Finding the biaxial strain in the (0001) plane that gives AlCo (R-3m) a target volume per atom

The question is at which biaxial strain in the (0001) plane the volume per atom of AlCo (R-3m) reaches 13.268 Å³, within 0.005 Å³. I answered it with MEAM calculations in LAMMPS. For this one, runs can be done at -1, -0.5, 0 and +0.5 % and nowhere in between.

The run at −0.5 % is the starting point, and it yields 13.240 Å³.

At this point the result is too low. The physics helps here: stretching a crystal usually gives it more volume. So +0.5 % is the sensible next step, and it returns 13.307 Å³.

A straight line through the last two runs reaches the target at about −0.08 %. The nearest available setting is 0 %, which gives 13.271 Å³.

The result is within the tolerance around the target, which ends the search after three runs.